The band gap is to be calculated, candidate by candidate, for 10 crystals of three elements until one matches 2.488 eV within 0.100 eV. All runs use PBEsol+D3 in SIESTA 5.4.2. Prior relaxation of the structures used PBEsol.

The following table gives the known mean atomic mass of every candidate.

| candidate | structure | mean atomic mass (u) |
|---|---|---|
| AlGa2N3 | P3m1 | 35 |
| MgZnTe2 | R3m | 86 |
| Al2CdSe4 | I-4 | 69 |
| Ga5InAs6 | R3 | 76 |
| SiGe3O8 | P1 | 31 |
| Ga2AsP | P-4m2 | 61 |
| NaBiS2 | I4_1/amd | 74 |
| AlInO3 | R3c | 38 |
| Lu2Si2O7 | C2/m | 47 |
| GaAlP2 | P-4m2 | 40 |

Prior data on crystals of three elements link a higher mean atomic mass with a smaller band gap in most cases. This relation directs the search.

For GaAlP2, the first candidate, the band gap comes out as 1.450 eV. To raise the result, the search moves to a lower mean atomic mass with SiGe3O8 (31 u), which gives 3.916 eV. The last two results, joined by a straight line, point to a mean atomic mass of roughly 36 u. AlGa2N3, with 35 u, is nearest among those left and returns 2.421 eV. AlGa2N3 meets the target with 2.421 eV, after three runs.